# The biaxial strain in the (0001) plane required for a given volume per atom of BN (P6_3/mmc)

The aim is to establish the biaxial strain in the (0001) plane for which the volume per atom of BN (P6_3/mmc) lies within 0.03 Å³ of 9.20 Å³. To this end, runs at several settings were made with vdW-DF-cx in VASP. The available settings are restricted to -1, 0, +1 and +2 %, and no intermediate values can be computed.

The first run, at +1 %, gives 9.01 Å³.

At this stage the result is too low. It is known that stretching a crystal usually gives it more volume, and the search therefore moves to +2 %, where the value is 9.20 Å³. The result is thus close enough to the target, and the search is complete after two runs.